# Locating a wanted electron affinity among films with (11-20) faces

Which of 12 films with (11-20) faces reaches an electron affinity of 2.69 eV, within 0.09 eV? To answer this, the electron affinity is calculated with vdW-DF-cx in SIESTA, one candidate after another. Structural relaxation had been performed earlier with PBEsol, and the resulting crystal structures were used as they were.

The band gap of each candidate, known from earlier calculations, is listed in the following table.

```
candidate,crystal structure,film,band gap (eV)
AlAuTe2(11-20),R3m,4.5 Å,1.991
HfSiC2(11-20),–,"10 Å, Hf at the surface",0.784
B2PN(11-20),R3m,5.8 Å,1.145
Al2Ga3SbAs4(11-20),R3m,4.1 Å,1.667
GaInSbAs(11-20),P3m1,4.3 Å,1.570
CdPbSeS(11-20),R3m,6.1 Å,2.082
Ga2PN(11-20),R3m,3.5 Å,2.450
Li2NbBiO6(11-20),R-3,7.8 Å,0.938
AlGa4P5(11-20),R3m,5.8 Å,0.356
LiNbO3(11-20),R3c,5.1 Å,3.495
GaBSbN(11-20),P3m1,3.4 Å,1.514
Y2SO2(11-20),P-3m1,5.6 Å,2.068
```

Previous results for films with (11-20) faces suggest an opposing trend: where the band gap is larger, the electron affinity is mostly smaller, and the search draws on this.

For the first candidate, AlAuTe2(11-20), the result is 3.34 eV.

With the value too high, the next choice is Ga2PN(11-20), which has a larger band gap of 2.450 eV and gives 3.12 eV.

Drawing a straight line through the two most recent results places the target near a band gap of 3.347 eV, so LiNbO3(11-20), the closest of those left at 3.495 eV, is calculated next and yields 2.75 eV.

This crystal is therefore the one that was sought, and the search ends here.